The aim was to find the strain along [0001] under uniaxial stress for which the minimum direct gap of SrIn2P2 (P6_3/mmc) equals 0.22 eV to within 0.03 eV. To this end, PBE calculations were run with SIESTA 5.4.2. The geometries used were obtained from a preceding relaxation with PBEsol. Only the settings -3, -1.5, 0, +1.5 and +3 % can be used for the runs.

Initially, 0 % was used, and 0.41 eV was obtained. The first value lies above the target. To establish which way to proceed, a second run was carried out at +3 %. The result was 0.55 eV.

The last two results, joined by a straight line, place the target at about -4.1 %. At -3 %, the nearest setting available, 0.17 eV was obtained. As the results at -3 % and 0 % enclose the target, a run at -1.5 % was carried out next. The result was 0.30 eV. The search is ended without a suitable setting. For the neighbouring settings -3 % and -1.5 %, results on either side of 0.22 eV were obtained, and neither lies within the tolerance. The nearest result, 0.17 eV, was given by -3 %. Linear interpolation between the two places the target at about -2.4 %.